# Search over the share of Ti replaced by Co for a target density of Ti (hcp)

We searched for the share of Ti replaced by Co that brought the density of Ti (hcp) to 8.2 g/cm³, within 0.2 g/cm³, using PET-OMat-S calculations performed with UPET. The grid of settings comprised 0, 16.7, 50, 83.3 and 100 % only.

The initial setting was 50 %, giving 6.7 g/cm³. The value was too low. To establish which way to proceed, a second run was carried out at 83.3 %, with the result 8.3 g/cm³. The result met the target of 8.2 g/cm³ within the tolerance, so no further runs were made.